For BC2N (P222_1), the strain along [001] under uniaxial stress is sought at which its minimum direct gap comes to 3.177 eV, within 0.010 eV, by means of mBJ calculations performed with VASP. The crystal structures used in these calculations had previously been relaxed with PBEsol. Calculations are available only at -1, 0, +1 and +2 %, so the answer can be given only in terms of these settings.

The first run, at 0 %, gives 3.284 eV.

This is too high, and a single run does not show in which direction the setting should move, so a second run is made at -1 %, giving 3.170 eV.

Since this agrees with the target of 3.177 eV within the tolerance, no further runs are needed.